Determination of the biaxial strain in the (001) plane at which Ta (bcc) attains a specified Drude plasma energy

The task is to find the biaxial strain in the (001) plane at which Ta (bcc) has a Drude plasma energy of 8.71 eV, to within 0.02 eV. The answer is sought through PBE calculations in FLEUR MaX-R8.1. Structural relaxation had been carried out earlier with PBEsol. Results can be obtained at 0, +1, +2 and +3 % and at no other setting.

The search begins at 0 %, which gives 9.06 eV.

At the extreme setting used first, the value was too high. This leaves only the settings on one side to be tried. The run at +1 % gives 8.97 eV.

A straight line through the last two runs reaches the target at about +3.9 %. The nearest available setting, +3 %, gives 8.71 eV.

The result meets the target within the tolerance, and the search stops here, after three runs.

The complete sequence of runs is tabulated below.

```
strain (%)  Drude plasma energy (eV)
0                               9.06
1                               8.97
3                               8.71
```